The target was a minimum direct gap of 5.005 eV, within 0.200 eV, and the candidates were 9 crystals that contain barium. I calculated them one at a time with PBE0@PBE in GPAW 26.7.0. The structures were not relaxed in these runs, as that had already been done with PBEsol.

For every candidate the mean atomic mass was already available, as listed below.

```
candidate           mean atomic mass (u)
BaAlGaO3F2 (P-62c)                 40.00
Ba2AsCl (R-3m)                     96.26
BaZrS3 (Pnma)                      64.95
BaSe (rock salt)                  108.15
Ba2SrSeO6 (R-3)                    53.72
Ba2ZrSnO6 (Fm-3m)                  58.06
Ba2SnO4 (I4/mmm)                   65.34
Ba2TaBiO6 (R-3)                    76.06
BaHf2SnO6 (Pmm2)                   70.90
```

For crystals that contain barium, a higher mean atomic mass had mostly gone with a smaller minimum direct gap in earlier results. I chose candidates with that in mind.

My first pick was Ba2SrSeO6, with a result of 5.321 eV. That was too high, so I took a crystal with a higher mean atomic mass next: Ba2ZrSnO6, with a mean atomic mass of 58.06 u. It gave 6.870 eV. The step to Ba2ZrSnO6 led away from the target, against expectation, so the mean atomic mass did not tell the whole story. The search continued. Since the value was too high, I went for Ba2TaBiO6, with a higher mean atomic mass of 76.06 u. It came out at 4.385 eV. From a linear estimate based on the last two results, the target corresponded to a mean atomic mass of roughly 71.57 u. The closest remaining candidate was BaHf2SnO6, at 70.90 u, which gave 4.941 eV. Since that was close enough to 5.005 eV, this crystal was the one sought.